Finding the thickness of a hydrogen-capped film with (111) faces at which Si (diamond) reaches a target band gap

To locate the thickness of a hydrogen-capped film with (111) faces at which Si (diamond) attains a band gap of 1.357 eV within 0.030 eV, we performed PBE calculations in CP2K at several settings. Within the present set of calculations, the setting can take only the values 6.3, 9.5, 12.6 and 15.8 Å, and values in between are not accessible.

A first calculation at 6.3 Å gives a value of 1.635 eV.

With the first run placed at the outermost setting and its result above the target, every remaining candidate lies on one side. The next step is 9.5 Å, and it gives 1.338 eV.

The target of 1.357 eV is thus met within the tolerance, which concludes the search.